**Density of states near the Fermi level among films that contain zirconium**

The search looked for a density of states near the Fermi level of 1.16 states/eV per atom, within 0.03 states/eV per atom, among 10 films that contain zirconium. Each candidate was calculated in turn in VASP at the PBEsol level.

The mean nearest-neighbour distance of each candidate, known from earlier calculations, was as follows.

| candidate | crystal structure | film | mean nearest-neighbour distance (Å) |
|---|---|---|---|
| Zr2Ti3Si10(001) | – | 11 Å, Zr at the surface | 2.5428 |
| ZrNiSi2(100) | Pmn2_1 | 9.6 Å | 2.4168 |
| MgZrGaRu(110) | F-43m | 6.8 Å | 2.7021 |
| Zr3CN(0001) | R-3 | 5.3 Å | 2.1156 |
| Zr2NiPt(001) | – | 8 Å, Ni at the surface | 2.5881 |
| ZrHfTi6(0001) | – | 9 Å, Zr at the surface | 2.7505 |
| ZrTaN2(010) | C2/m | 6.1 Å | 2.0945 |
| Zr2Au(101) | I4/mmm | 6.3 Å | 2.9451 |
| ZrB12(001) | Fm-3m | 11.1 Å | 1.7452 |
| ZrGaCo2(110) | Heusler | 6.3 Å | 2.4917 |

Among films that contain zirconium, a larger mean nearest-neighbour distance had mostly gone with a higher density of states near the Fermi level in earlier results. The choice was guided by this. The search began with ZrTaN2(010), which gave 0.50 states/eV per atom. The value lay below the target, so MgZrGaRu(110), with a larger mean nearest-neighbour distance (2.7021 Å), followed. It gave 0.75 states/eV per atom. To raise the value, Zr2Au(101) was calculated next, its mean nearest-neighbour distance being 2.9451 Å and thus larger. The result was 1.15 states/eV per atom. With this result the crystal sought was found, and no further candidates were calculated.